# Reaching a chosen density in SiS2 (P3_221) by adjusting share of Si replaced by Ge

We want to find the share of Si replaced by Ge at which SiS2 (P3_221) attains a density of 3.36 g/cm³, to within 0.05 g/cm³. This is done with a series of calculations using PBEsol in VASP. In answering it, we can draw only on calculations at 0, 33.3, 66.7 and 100 %, the settings at which runs are possible.

We begin at 66.7 %, where the calculation yields 3.06 g/cm³. So far the value is below the target. To learn which way to go, we make a second run at 33.3 %, and it returns 2.75 g/cm³.

A straight line through the last two runs reaches the target at about 99 %. The nearest available setting is 100 %, and there the result is 3.36 g/cm³. With this result inside the tolerance, the search stops, having taken three runs in total.